The target was a refractive index of 2.11, within 0.03. The candidates were 12 crystals that contain zirconium. I calculated one at a time, with r2SCAN in the unnamed plane-wave code. From earlier calculations, the candidates have the following band gaps.

| candidate | structure | band gap (eV) |
|---|---|---|
| ZrZnN2 | P3m1 | 2.48 |
| Cs2ZrBr6 | Fm-3m | 3.17 |
| ZrZnF6 | R-3 | 6.64 |
| ZrAs2S6 | P4_2/m | 1.34 |
| ZrO2 | P4_2/mnm | 4.13 |
| BaZrO3 | I4/mcm | 3.74 |
| BaZrO3 | cubic perovskite | 3.73 |
| ZrSnO3 | R3m | 3.20 |
| BaZrN2 | P4/nmm | 1.47 |
| Zr3HfO8 | Amm2 | 4.70 |
| ZrSi5N8 | R-3m | 2.16 |
| ZrHfO4 | I-4m2 | 4.64 |

I chose by band gap. In earlier results for crystals that contain zirconium, crystals with a larger band gap mostly have a lower refractive index. ZrSi5N8 came first, with a result of 2.43. That is too high, so I picked a crystal with a larger band gap: BaZrO3 (I4/mcm), at 3.74 eV. It gave 2.12. This one fits, so I stopped here.